Finding the biaxial strain in the (0001) plane that gives Si3GeC (R3m) the mean nearest-neighbour distance we want

Which biaxial strain in the (0001) plane gives Si3GeC (R3m) a mean nearest-neighbour distance of 2.1625 Å, to within 0.0020 Å? We find out by calculating with PBE in VASP. The settings we can actually compute are 0, +1.2, +2.4 and +3.6 %, and that is the full list.

Running first at 0 %, we get 2.1331 Å. Right now we are too low. Here the physics helps: stretching a crystal usually moves its atoms apart. That points us to +2.4 %, which gives 2.1533 Å. We take a linear estimate through the last two runs: about +3.5 %. The nearest available setting, +3.6 %, gives 2.1639 Å. We are within the tolerance now, so we can stop. In total it takes three runs.